A target maximum gap near the Fermi level among boron-doped crystals

Which of 11 boron-doped crystals reaches a maximum gap near the Fermi level of 5.230 eV, within 0.200 eV? PBEsol calculations in the unnamed plane-wave code test one candidate at a time. Earlier calculations already provide the distances to the site's neighbours of the candidates, shown here:

```
candidate,crystal structure,defect,mean distance to neighbours (Å)
GaAlSb2,I-42d,"B-doped, cell of 40 atoms",2.3354
GeC,P3m1,"B-doped, cell of 40 atoms",2.0068
CaZnC2O6,R-3,"B-doped, cell of 40 atoms",1.3688
Y2Si2O7,C2/m,"B-doped, cell of 33 atoms",1.4890
Si3SnC4,P3m1,"B-doped, −1.5% biaxial strain in the (0001) plane, cell of 32 atoms",1.9431
BeSnAsP,Cc,"B-doped, cell of 32 atoms",2.0546
ZnAlPS,R3m,"B-doped, cell of 64 atoms",2.0175
MgSiO3,Cmcm,"B-doped, cell of 60 atoms",1.9583
ZnSiO3,R-3,"B-doped, cell of 40 atoms",2.0435
Al5Ga3AsP7,R3m,"B-doped, cell of 48 atoms",2.0615
SiO2,C222_1,"B-doped, cell of 36 atoms",1.4525
```

Earlier results for boron-doped crystals show that a larger distance to the site's neighbours mostly goes with a smaller maximum gap near the Fermi level, which guides the choice. First up is B-doped ZnAlPS, at 1.768 eV. The result is too low. Next comes B-doped SiO2, whose distance to the site's neighbours is smaller (1.4525 Å). It gives 5.314 eV. This crystal is the one the search was looking for.